**Sc3AlN4 (C2/m): setting the mean nearest-neighbour distance by means of the biaxial strain in the (001) plane**

The question is at which biaxial strain in the (001) plane the mean nearest-neighbour distance of Sc3AlN4 (C2/m) reaches 2.146 Å, within 0.002 Å. Calculations with PBEsol in the unnamed plane-wave code provide the answer. Only the settings -2.4, -1.6, -0.8 and 0 % can be examined, as the runs are restricted to these values.

The search begins at 0 %, where the value is 2.157 Å. Because stretching a crystal usually moves its atoms apart, a result that is too high points to the side of the range where -1.6 % lies, and the run at that setting gave 2.129 Å. According to a linear estimate from the last two runs, the target lies near -0.63 %. At -0.8 %, the nearest setting available, the calculation yields 2.145 Å. This lies within the tolerance, and the search ended there.

In the table below, the runs described above appear in the sequence in which they were performed.

| strain (%) | mean nearest-neighbour distance (Å) |
|---|---|
| 0 | 2.157 |
| -1.6 | 2.129 |
| -0.8 | 2.145 |